### Maximum atomic spin moment of K2ReCl2F4 (P4/mmm) and the pressure required for a given value

The maximum atomic spin moment of K2ReCl2F4 (P4/mmm) is to be brought to 2.175 μB, within 0.040 μB, by adjusting the pressure. Each run is a vdW-DF-cx calculation in VASP. Before these calculations, the structures were relaxed with PBE. Calculations are available at the following settings only: 0, 1.5, 3, 4.5 and 6 GPa.

Starting at 0 GPa, one obtains 2.866 μB. At the extreme setting used first, the value was too high. This leaves only the settings on one side to be tried. The run at 1.5 GPa gives 2.407 μB. Since the last step helped but fell short, the setting is taken further, to 3 GPa, where the result is 2.337 μB. Linear estimation from the last two runs suggests 6.5 GPa. Taking the nearest available setting, 6 GPa, one obtains 2.079 μB. Drawing a straight line through the two latest results gives roughly 4.9 GPa. The run is made at 4.5 GPa, the nearest available, and returns 2.167 μB. This falls within the tolerance of the target, so the search ends.